# Screening of crystals that contain zinc for a target formation energy

The search concerns which of 11 crystals that contain zinc has a formation energy of −0.821 eV/atom to within 0.050 eV/atom. Candidates are evaluated one by one using r2SCAN in GPAW 26.7.0. Below, the candidates are given with the mean nearest-neighbour distance known from earlier calculations.

```
candidate     structure  mean nearest-neighbour distance (Å)
ZnHgS2              R3m                                2.385
Zn3CdO4           I-42m                                1.997
SrCa3Zn2As4        Amm2                                2.557
ZnS                P3m1                                2.327
Zn3HgS4            P3m1                                2.350
ZnCd2Hg3Te6          P1                                2.756
MgZnCo2F10           C2                                1.903
ZnSnO3              R-3                                2.024
SrZn2Ge2         I4/mmm                                2.720
ZnGaInTe4           I-4                                2.669
Zn4Hg2Te4SeS         C2                                2.557
```

Earlier results for crystals that contain zinc show that a larger mean nearest-neighbour distance mostly goes with a higher formation energy, and this trend is used to guide the choice of candidates. A value of −0.591 eV/atom is obtained for ZnHgS2, the first candidate. As the result is too high, ZnS is calculated next, its mean nearest-neighbour distance of 2.327 Å being smaller. It yields −1.009 eV/atom. A straight line through the last two results places the target at a mean nearest-neighbour distance of about 2.353 Å. Of the remaining candidates, Zn3HgS4 (2.350 Å) lies closest and gives −0.788 eV/atom. This result is within the tolerance, so this crystal was identified as the one sought.